The question here is which of 12 crystals of three elements has a maximum zone-centre phonon frequency without LO shift of 341 cm⁻¹, within 20 cm⁻¹. We calculate the maximum zone-centre phonon frequency without LO shift for one candidate at a time with PBE in VASP.

Here is the bulk modulus of each candidate, taken from earlier calculations.

| candidate | structure | bulk modulus (GPa) |
|---|---|---|
| In3AsP2 | Imm2 | 54.99 |
| GaIn4Sb5 | Cm | 37.93 |
| TiTaCo2 | P4/mmm | 204.93 |
| SrMg2N2 | P-3m1 | 93.14 |
| CsHgSb | P6_3/mmc | 19.29 |
| VWO4 | Cmmm | 217.70 |
| CaMgGe | half-Heusler | 41.49 |
| Si3Pb2C5 | C2 | 155.75 |
| NaLiTe | P4/nmm | 23.66 |
| AlInSe3 | P6_3/mmc | 59.34 |
| ScAlN2 | R3m | 157.49 |
| AlInO3 | R3m | 183.10 |

The choice is guided by a trend seen in earlier results for crystals of three elements: the ones with a higher bulk modulus mostly have a higher maximum zone-centre phonon frequency without LO shift.

The first candidate, In3AsP2, gives 308 cm⁻¹.

The result is below the target, so we move to a higher bulk modulus and try AlInSe3, at 59.34 GPa. It gives 339 cm⁻¹.

This crystal meets the target of 341 cm⁻¹ within the tolerance, and the search ends.